Calculations in UPET with PET-OMAD-S give the longitudinal speed of sound of one candidate at a time. The search covers 12 crystals that contain tantalum. The target is 2.87 km/s, within 0.10 km/s. The volume per atom of every candidate is known from earlier calculations. Here they are.

```json
[
  {"candidate": "TiTaMo2", "structure": "Heusler", "volume per atom (Å³)": 15.834},
  {"candidate": "Ta2Al5Cu", "structure": "P4/mmm", "volume per atom (Å³)": 15.342},
  {"candidate": "HfTa3C4", "structure": "P4/mmm", "volume per atom (Å³)": 11.212},
  {"candidate": "Ta5Nb", "structure": "P2/m", "volume per atom (Å³)": 17.654},
  {"candidate": "Zr2TaB6", "structure": "R-3m", "volume per atom (Å³)": 9.661},
  {"candidate": "Ta2WCN2", "structure": "Amm2", "volume per atom (Å³)": 11.250},
  {"candidate": "Ti3Ta2Nb2N7", "structure": "R3m", "volume per atom (Å³)": 9.991},
  {"candidate": "Ta2VN3", "structure": "P-6m2", "volume per atom (Å³)": 9.956},
  {"candidate": "Ta5NbC3", "structure": "P31m", "volume per atom (Å³)": 13.629},
  {"candidate": "Ta3NbC4", "structure": "I4/mmm", "volume per atom (Å³)": 10.962},
  {"candidate": "Cs3TaO8", "structure": "I-42m", "volume per atom (Å³)": 18.446},
  {"candidate": "Ta2SiGe", "structure": "Pmmm", "volume per atom (Å³)": 15.948}
]
```

For crystals that contain tantalum, earlier results help. When the volume per atom is larger, the longitudinal speed of sound is mostly lower. The choice follows this trend.

1. The first candidate is Ta2WCN2. Its longitudinal speed of sound comes out at 6.22 km/s.
2. The value is above the target. Next is Cs3TaO8, with a larger volume per atom of 18.446 Å³. It gives 2.90 km/s.

That is close enough to 2.87 km/s. The search ends after two runs.